## Which strain along [010] under uniaxial stress gives Al2In2BiSbAs2 (Pmm2) the volume per atom we want?

The goal is to find the strain along [010] under uniaxial stress that brings the volume per atom of Al2In2BiSbAs2 (Pmm2) to 29.311 Å³, with a tolerance of 0.020 Å³. Each run is a PBE+D3 calculation in GPAW. In this exercise, calculations are limited to -3, -2, -1 and 0 %.

Our first run is at 0 %. The result is 29.547 Å³.

At this point the result is too high, and stretching a crystal usually gives it more volume. The search therefore continues with -2 %, which yields 29.310 Å³.

This is within the tolerance, so the search ends here.